Target: a change in volume per atom of −13.060 % for Al2Ga6Te3Se3S2 (Pm), to within 0.400 %. Variable: pressure. Calculations: MACE-MPA-0+D3(BJ), MACE 0.3.16. Calculations are available only at 1.5, 3, 4.5 and 6 GPa.

At 4.5 GPa, the calculation yields −10.990 %.

The result lies above the target. To find out which way the value moves, a run at 6 GPa is made, giving −13.263 %.

This meets the target within the tolerance. No further runs were made.